### A search of crystals that contain germanium for a prescribed effective hole mass

The aim is to identify, among 11 crystals that contain germanium, a crystal with an effective hole mass within 0.09 mₑ of 0.52 mₑ. The effective hole mass is obtained with GLLB-SC in GPAW for a single candidate at a time. Before these calculations, the structures were relaxed with a different method, PBE.

The minimum direct gap of each candidate, known from earlier calculations, is listed in the table below.

\begin{tabular}{lr}
\hline
candidate & minimum direct gap (eV) \\
\hline
HfSiGeN4 (Pm) & 3.714 \\
Si3Ge2 (Cm) & 1.232 \\
GeSnO4 (P-42\_1m) & 2.458 \\
Li2GeTeO6 (R3) & 3.522 \\
MgGeP2 (I-42d) & 2.608 \\
Ge4SnTe4S (Cm) & 0.687 \\
MgGeSe2 (P3m1) & 0.935 \\
GePbI4 (C2/m) & 2.575 \\
HfTi2GeO8 (Imm2) & 3.503 \\
ZnGeH6 (Imma) & 2.441 \\
SiGeC14 (Imm2) & 2.347 \\
\hline
\end{tabular}

For crystals that contain germanium, previous results indicate that the effective hole mass is mostly larger where the minimum direct gap is larger. The choice of the next candidate is based on this trend.

For HfTi2GeO8, the first candidate, the calculation yields 2.51 mₑ. The value lies above the target. The search therefore turns to Si3Ge2, whose minimum direct gap of 1.232 eV is smaller, and obtains 0.17 mₑ. A larger minimum direct gap is called for, as the last value was too low. For SiGeC14, with a minimum direct gap of 2.347 eV, the calculation gives 0.48 mₑ. This value agrees with the target of 0.52 mₑ within the tolerance, so this crystal is the one sought.